# Finding the biaxial strain in the (001) plane that gives CoNi2PdSi8 (Cm) a target mean nearest-neighbour distance

For CoNi2PdSi8 (Cm), we look for the biaxial strain in the (001) plane that gives a mean nearest-neighbour distance of 2.328 Å within 0.001 Å, using PBEsol calculations in VASP 6.6.1. Runs are possible only at -1.6, -0.8, 0, +0.8 and +1.6 %, and the search therefore stays within this set.

We start at 0 % and obtain 2.318 Å. The current value is too low. Since stretching a crystal usually moves its atoms apart, the search moves to +1.6 %, which gives 2.329 Å. That meets the tolerance, so no further run is needed.